Search for a specified Debye temperature among crystals of space group Cmcm

The objective is to find, among 12 crystals of space group Cmcm, a crystal whose Debye temperature is 464.57 K within 10.00 K. Each candidate is calculated separately with PBEsol in VASP. The mean atomic masses of the candidates are known beforehand and are tabulated below.

```
candidate  mean atomic mass (u)
YSi                        58.5
CaGa                       54.9
Na2Li                      17.6
Al2Ni                      37.6
Ag2S                       82.6
TlCl                      119.9
HfAl                      102.7
NbB                        51.9
CsNaCl2                    56.7
K2AuBi                    121.0
Sn                        118.7
Ti3Ru                      61.2
```

For crystals of space group Cmcm, earlier results indicate that the Debye temperature is mostly lower where the mean atomic mass is higher. This trend is used to select the next candidate. For Ti3Ru, the first candidate, the calculated Debye temperature is 405.22 K. Since the result falls short of the target, the next candidate should have a lower mean atomic mass. This is NbB (51.9 u), which gives 772.19 K. A straight line through the last two results puts the target at a mean atomic mass of about 59.7 u. Of the remaining candidates, YSi comes nearest (58.5 u), and it gives 457.97 K. The search is therefore complete, with this crystal as the result after three runs.